At which strain along [111] under uniaxial stress does the minimum direct gap of AlB3N4 (P-43m) come to 5.05 eV, within 0.01 eV? The search answers this with G0W0@PBEsol calculations in VASP. A prior relaxation with PBE provided the structures for these calculations. Calculations are available only at 0, +1.5, +3 and +4.5 %.

The search starts at 0 %. The result is 5.12 eV. A value that is too high came from the first run. That run used a setting at the end of the range. The remaining candidates all lie on one side. +1.5 % comes next. The result is 5.05 eV. The result matches the target of 5.05 eV within the tolerance. No further run is needed.